For W (bcc), the pressure is varied until the lattice parameter a reaches 3.1829 Å within 0.0010 Å, with each run calculated by revPBE in SIESTA. The choice is limited to 0, 2, 4 and 6 GPa, because runs were possible only at these settings.

The search begins at 0 GPa, and the result there is 3.1974 Å. Up to this point the value was too high. It is known that pressure usually shortens the lattice parameters, so the search moved to 2 GPa and obtained 3.1899 Å. A linear estimate based on the last two runs points to about 3.9 GPa. We therefore run at 4 GPa, the closest available setting, and obtain 3.1829 Å. The result lies close enough to 3.1829 Å to count as a match, and the search stopped here.